Searching films with (001) faces for a chosen ionisation energy

To find which of 10 films with (001) faces reached an ionisation energy of 5.89 eV, within 0.10 eV, candidates were calculated singly with PBE0@PBE in GPAW 26.7.0. All crystal structures had been relaxed beforehand using PBE. The table below shows the band gap for every candidate, taken from earlier calculations.

```
candidate	crystal structure	film	band gap (eV)
BaSrS2(001)	–	12 Å, Ba at the surface	3.919
LaNbO4(001)	I4_1/a	5.9 Å	7.069
Ge3SO5(001)	–	11 Å, S at the surface	3.543
SnF2(001)	P4_12_12	10.7 Å	5.094
HfGeO4(001)	I4_1/a	5.3 Å	5.851
NbInO4(001)	P2/c	7.8 Å	5.029
BiS2(001)	C2/m	22.0 Å	2.468
GeO2(001)	Pbcn	7.3 Å	4.545
TlBr(001)	rock salt	13.5 Å	4.178
TlCl(001)	rock salt	6.5 Å	5.049
```

Among films with (001) faces, a larger band gap had mostly gone together with a higher ionisation energy in earlier results. The search made use of this.

1. The first candidate was GeO2(001), with an ionisation energy of 9.10 eV.
2. The value was too high, pointing to a smaller band gap. The next candidate, BiS2(001) with 2.468 eV, gave 5.84 eV.

This was the crystal in question, since its value lay within the tolerance of the target.